At which biaxial strain in its plane does the band gap of GaSe (single layer) reach 2.2 eV, to within 0.1 eV? Calculations with r2SCAN in VASP 6.6.1 answer the question. The available runs cover 0, +1, +2 and +4 % and nothing in between.

The search opens at 0 %, where the result is 2.5 eV.

An extreme setting was tried first, and the result was too high. The settings on the far side of it do not exist, so the search turns to +1 %. This run gives 2.2 eV. The run at +1 % gives 2.2 eV, close enough to 2.2 eV, and the search ends after two runs.